Goal: find which of 16 films that contain niobium has a density of states near the Fermi level of 0.688 states/eV per atom, within 0.030 states/eV per atom. We calculate the density of states near the Fermi level one candidate at a time with LDA in GPAW. Below, the table gives each candidate with its mean nearest-neighbour distance from earlier calculations.

```
candidate       crystal structure                     film  mean nearest-neighbour distance (Å)
Nb2W2Mo(100)                 C2/m                    6.5 Å                                2.588
TaNbW2O8(010)                Cmmm                   10.4 Å                                1.945
Nb2W7(001)                      –  14 Å, Nb at the surface                                2.704
TaNb2W3(100)                    –  10 Å, Ta at the surface                                2.668
NbAs2(100)                   C2/m                   16.2 Å                                2.587
TiNbO4(100)                  Cmmm                    9.9 Å                                1.896
Ta3Nb2(001)                  C2/m                   10.3 Å                                2.709
Nb2AsP(100)                  Imm2                    8.4 Å                                2.463
Nb2ReW3(100)                    –  10 Å, Re at the surface                                2.632
Nb2W3Mo2(100)                C2/m                    4.9 Å                                2.610
Nb2V3Si10(001)                  –  10 Å, Nb at the surface                                2.472
TaNbC2(11-20)                R-3m                    6.3 Å                                2.102
TiNbGa2(110)                 Pmmm                   11.4 Å                                2.714
NbNiSi(110)          half-Heusler                    3.9 Å                                2.326
Nb2NiW3(100)                    –  10 Å, Ni at the surface                                2.595
TaNbWC3(110)                 I4mm                    6.6 Å                                2.104
```

Earlier results for films that contain niobium show that those with a larger mean nearest-neighbour distance mostly have a higher density of states near the Fermi level. This guides the choice of candidates. First candidate: TaNbC2(11-20). Its density of states near the Fermi level comes out at 0.416 states/eV per atom. Too low. We pick Nb2AsP(100) with a larger mean nearest-neighbour distance of 2.463 Å and obtain 0.695 states/eV per atom. This is the crystal we want, and the search ends.